Aim: to find which of 11 crystals that contain oxygen has an effective electron mass of 0.224 mₑ, within 0.040 mₑ. The effective electron mass is calculated with PBE in GPAW, one candidate at a time.

Earlier calculations give the following values of band gap for the candidates.

| candidate | structure | band gap (eV) |
|---|---|---|
| LuScP2O8 | I-4m2 | 4.294 |
| Zn4GeSn3O12 | Cm | 1.559 |
| Ba2ZrTiO6 | Fm-3m | 2.306 |
| SiGeSn2O8 | P3 | 2.558 |
| Si2P2O | Cmc2_1 | 1.482 |
| SrZrO3 | Cm | 3.627 |
| MgCdSn2O6 | Cm | 1.255 |
| ScAl2GaO6 | R3 | 4.391 |
| BaSrHfTiO6 | Pmmm | 2.337 |
| ZrSO | half-Heusler | 1.159 |
| ScAlCu2O4 | P2/m | 1.928 |

Earlier work on crystals that contain oxygen shows that a larger band gap is mostly found together with a larger effective electron mass, and this is used to direct the search.

First to be calculated is Zn4GeSn3O12, with 0.295 mₑ. The result exceeds the target. The next candidate therefore has a smaller band gap: MgCdSn2O6 (1.255 eV), which gives 0.234 mₑ. The crystal sought has thus been found, and the search is complete.